**Which of the films with (11-20) faces comes closest to a target ionisation energy**

The question is which of 8 films with (11-20) faces has an ionisation energy of 6.795 eV, within 0.060 eV. The ionisation energy is calculated with HSE06@PBE in GPAW, one candidate at a time. Structures came from an earlier relaxation with r2SCAN. Based on earlier calculations, the candidates have the following band gap:

<table>
<tr><th>candidate</th><th>crystal structure</th><th>film</th><th>band gap (eV)</th></tr>
<tr><td>NaYS2(11-20)</td><td>R-3m</td><td>9.8 Å</td><td>3.0</td></tr>
<tr><td>GaBN2(11-20)</td><td>P3m1</td><td>7.2 Å</td><td>3.3</td></tr>
<tr><td>AlGaBAs3(11-20)</td><td>P3m1</td><td>5.8 Å</td><td>0.9</td></tr>
<tr><td>ZnHgS2(11-20)</td><td>R3m</td><td>5.9 Å</td><td>2.5</td></tr>
<tr><td>MgBe2As2(11-20)</td><td>P-3m1</td><td>7.5 Å</td><td>1.7</td></tr>
<tr><td>KIO3(11-20)</td><td>R3m</td><td>12.3 Å</td><td>4.2</td></tr>
<tr><td>BaNa2S2(11-20)</td><td>P-3m1</td><td>13.6 Å</td><td>3.4</td></tr>
<tr><td>In3AsP2(11-20)</td><td>P3m1</td><td>4.2 Å</td><td>2.3</td></tr>
</table>

Earlier results for films with (11-20) faces show that those with a larger band gap mostly have a higher ionisation energy, which helps guide the choice.

For GaBN2(11-20), the first candidate, the calculation gives 6.055 eV. With the last result too low, KIO3(11-20) follows (band gap 4.2 eV, which is larger), and it gives 6.810 eV. This crystal matches 6.795 eV within tolerance, which ends the search.